### Band gap of LiC (Immm) as a function of biaxial strain in the (001) plane

Calculations with GLLB-SC in GPAW were used to find the biaxial strain in the (001) plane that brings the band gap of LiC (Immm) to 5.43 eV within 0.03 eV. The structures used in these calculations had previously been relaxed with PBEsol. Calculations are available only at -2.4, 0, +1.2 and +2.4 %.

At +2.4 %, the first calculation yields 5.97 eV.

A value that is too high at the very end of the range leaves only the settings on one side to be tried, and the search accordingly moved to +1.2 %, where the result was 5.91 eV.

Moving on in the same direction to -2.4 % gives 5.44 eV.

The deviation from the target of 5.43 eV is within the tolerance, and the search ends after three runs.